## Adjustment of the thickness of a film with (110) faces for a chosen mean nearest-neighbour distance of WSiGe (I4mm)

Calculations with SevenNet at the SevenNet-0 level were used to find the thickness of a film with (110) faces for which the mean nearest-neighbour distance of WSiGe (I4mm) lies within 0.01 Å of 2.58 Å. Only a fixed set of settings could be run, namely 4.6, 9.2, 13.8 and 18.4 Å.

My first calculation was made at 9.2 Å and gave 2.54 Å. The value was too low. Since one run alone does not indicate the direction, a second run followed at 4.6 Å, giving 2.50 Å.

Reversing direction, I calculated at 18.4 Å and obtained 2.58 Å. Since this value lies within the tolerance, no further runs were needed, and the search took three runs in total.